## GaFe3Bi (R-3m): the biaxial strain in the (0001) plane that gives a chosen maximum atomic spin moment

This section asks which biaxial strain in the (0001) plane gives GaFe3Bi (R-3m) a maximum atomic spin moment of 2.41 μB, within 0.01 μB, and answers it with PBE calculations in CP2K. Calculations can be done at -1.6, -0.8, 0, +0.8 and +1.6 % and at no other setting.

At 0 %, the first run gives 2.36 μB. Too low as it stands, the result leaves the direction open, so a second run is made at −0.8 %, giving 2.33 μB. The last two runs, joined by a straight line, point to about +1.33 %. At +1.6 %, the nearest setting available, the result is 2.42 μB. With this value the target of 2.41 μB is met, and no further run is needed.

Every run described above is included in the table below, which keeps the order in which the runs were made.

```
strain (%)  max. spin moment of an atom (μB)
0                                       2.36
−0.8                                    2.33
1.6                                     2.42
```